Matching a wanted density among crystals with the cubic perovskite structure that contain bromine

Among 9 crystals with the cubic perovskite structure that contain bromine, I looked for a density of 4.42 g/cm³ to within 0.06 g/cm³, calculating one candidate at a time with PBE in the unnamed plane-wave code.

Here is the mean atomic mass of each candidate, known in advance:

| candidate | mean atomic mass (u) |
|---|---|
| CsPbBr3 | 116 |
| CsGeBr3 | 89 |
| BaNaBr3 | 80 |
| KMnBr3 | 67 |
| MoBrF3 | 47 |
| HfBiBr3 | 125 |
| CsSnBr3 | 98 |
| KSrBr3 | 73 |
| BaTlBr3 | 116 |

In earlier results for crystals with the cubic perovskite structure that contain bromine, a higher mean atomic mass is mostly paired with a higher density. I used that pattern to decide which candidate to try. The first candidate is KSrBr3, and its density comes out as 2.84 g/cm³. That is too low, so next comes a crystal with a higher mean atomic mass: CsPbBr3, with 116 u. It gives 4.45 g/cm³. This is the crystal I was looking for, and the search ends after two runs.